**Target band gap: candidates among crystals of three elements**

The aim is to find, among 16 crystals of three elements, one with a band gap of 3.81 eV to within 0.10 eV. Each candidate is calculated in turn with SCAN in GPAW. Structures used here come from earlier relaxations with HSE06. The mean atomic masses of the candidates, known in advance, are:

| candidate | mean atomic mass (u) |
|---|---|
| SnSiO4 (P6_3) | 35 |
| ScVO4 (I4_1/amd) | 27 |
| InAgS2 (I-42d) | 72 |
| TiSiO4 (F-43m) | 23 |
| YInS2 (R3m) | 67 |
| SrCrO2 (P4/mmm) | 43 |
| ScAgS2 (I-42d) | 54 |
| Li2SnTe3 (Cm) | 86 |
| AuIrS2 (R-3m) | 113 |
| CaCu2Se2 (P-3m1) | 65 |
| ScInS2 (R3m) | 56 |
| GaInS2 (R3m) | 62 |
| MgPb2S3 (P-3m1) | 89 |
| AlCuTe2 (I-42d) | 86 |
| Ba2MgS3 (P-3m1) | 66 |
| CaCu2S2 (P-3m1) | 46 |

Among crystals of three elements, a higher mean atomic mass has mostly gone with a smaller band gap in earlier results, and the search uses this as a guide.

We begin with MgPb2S3, which gives 0.70 eV. To raise the value, the next candidate has a lower mean atomic mass. This is SnSiO4 at 35 u, giving 3.84 eV. This is within the tolerance, so this crystal is the one sought.